The question here is at which strain along [1-100] under uniaxial stress the mean nearest-neighbour distance of MgZnO2 (R-3m) reaches 2.0873 Å, within 0.0020 Å. I answered it with PBEsol calculations in VASP. Only a fixed set of settings could be run, namely -2.4, -1.6, -0.8 and 0 %.

The first run, at 0 %, gave 2.1112 Å. It is known that stretching a crystal usually moves its atoms apart. Because the current value was too high, this pointed to -1.6 % as the next setting, and the run there gave 2.0874 Å. This is within the tolerance, so the search ended there after two runs.